At what pressure does AlInAs2 (P-4m2) reach a lattice parameter c of 5.77 Å, to within 0.01 Å? Calculations with PBEsol+D3 in GPAW can settle this. The settings available are 0, 0.5, 1 and 2 GPa. No other values can be run.

Starting at 0 GPa, the run gives 5.83 Å. At this point the result is too high. The physics helps here: pressure usually shortens the lattice parameters. So 1 GPa is the sensible next step, and it returns 5.80 Å.

A linear estimate from the last two runs says about 2.00 GPa. So the next run is at 2 GPa, the nearest available, giving 5.77 Å. That meets the target within the tolerance, and the search ends here.